# Identifying crystals of two elements with a target band gap

Among 11 crystals of two elements, we seek one with a band gap of 0.731 eV to within 0.030 eV, calculating the band gap with optB88-vdW in Quantum ESPRESSO for one candidate at a time. The crystal structures had previously been relaxed with PBE+D3(BJ). The table below lists the previously known mean atomic mass of each candidate.

```
candidate	structure	mean atomic mass (u)
Ba3Si	P6_3/mcm	110.02
MoS2	P6_3/mmc	53.36
Ba3C	P6_3/mcm	106.00
Bi2S3	R-3m	102.83
MoSe2	P6_3/mmc	84.63
WS2	R3m	82.65
HfTe2	CdI2 type	144.56
NbSe2	P-6m2	83.62
In2S3	R-3m	65.16
TiS3	P2_1/m	36.01
Mo4Se3	R-3m	88.67
```

Previous results for crystals of two elements reveal an inverse correlation: those with a higher mean atomic mass mostly exhibit a smaller band gap. This informs the order of evaluation. We begin with Mo4Se3, for which the band gap is 0.000 eV. The result is below the target, so MoS2, with a lower mean atomic mass of 53.36 u, is calculated next and gives 0.753 eV. The result agrees with 0.731 eV within the tolerance, so this crystal is the one sought.